The volume per atom of SiGe3O8 (Immm) depends on the strain along [100] under uniaxial stress. Which strain along [100] under uniaxial stress gives 9.26 Å³, within 0.01 Å³? PBE calculations in GPAW are used to find out. Runs are available only at -3.6, -2.4, -1.2 and 0 %.

Starting at 0 % gives 9.35 Å³. The value is too high, and stretching a crystal usually gives it more volume. So -1.2 % comes next. It gives 9.32 Å³. The last two runs, joined by a straight line, point to about -3.6 %. The closest available setting is -3.6 %, which gives 9.26 Å³. This is within the tolerance. The search ends.

Each run from the text above is listed here in the order it was done.

```
strain (%)  volume per atom (Å³)
0                           9.35
-1.2                        9.32
-3.6                        9.26
```